Calculations with MACE-MPA-0+D3(BJ) in MACE 0.3.16, done for one candidate at a time, are used to find which of 10 crystals that contain sulfur has an elastic constant C11 of 93.6 GPa, within 2.0 GPa. Earlier calculations give the following values of volume per atom for the candidates.

```
candidate,structure,volume per atom (Å³)
Mg2ZnTe2S,P3m1,28.52
Hf3Se5S,P31m,23.43
KYS2,R-3m,25.21
Ba2Ca2BiAsS,I4mm,33.41
ZnHgS2,P3m1,22.57
Zr2Hf3S10,P-3m1,21.79
SnSeS,P3m1,23.99
ZrHfSeS3,P3m1,22.41
ZrTiSe2S2,P3m1,21.58
SnS2,CdI2 type,22.20
```

For crystals that contain sulfur, earlier results point to a trend: a larger volume per atom mostly comes with a lower elastic constant C11. The choice of candidates follows it.

A first calculation, for Zr2Hf3S10, yields an elastic constant C11 of 156.3 GPa.

Since the result is too high, the next candidate has a larger volume per atom. Mg2ZnTe2S, with 28.52 Å³, gives 57.2 GPa.

According to a straight line through the last two results, the target corresponds to a volume per atom near 26.05 Å³. KYS2, whose volume per atom of 25.21 Å³ is closest among those left, yields 94.2 GPa.

With this crystal found, the search is complete after three runs.